# Volume per atom of V3Si (Pm-3n) and the biaxial strain in the (001) plane required for a given value

Which biaxial strain in the (001) plane gives V3Si (Pm-3n) a volume per atom of 13.157 Å³, to a tolerance of 0.009 Å³? Runs with SevenNet-0 in SevenNet 0.13.0 settle the question. The available runs are limited to the settings 0, +0.5, +1 and +1.5 %.

A first run at 0 % gives 13.044 Å³. The last value was too low, and stretching a crystal usually gives it more volume. Accordingly, +0.5 % is tried next and yields 13.102 Å³. Linear estimation from the last two runs suggests +0.97 %. Taking the nearest available setting, +1 %, one obtains 13.158 Å³. That result lies within the tolerance, and the search is complete.